# Band gap of LiI (rock salt) as a function of biaxial strain in the (001) plane

At which biaxial strain in the (001) plane does the band gap of LiI (rock salt) reach 4.23 eV, within 0.01 eV? We answer this with PBEsol calculations in Quantum ESPRESSO 7.5. The accessible settings are restricted to -3, -2, -1 and 0 %.

The run at 0 % returns 4.30 eV. An end setting was tried first, and its result exceeded the target. Settings on one side are left, so -1 % is run next, yielding 4.27 eV. Linear estimation puts the target at about -2.3 %. The nearest setting available is -2 %, giving 4.23 eV. This meets the target of 4.23 eV within tolerance, ending the search after three runs.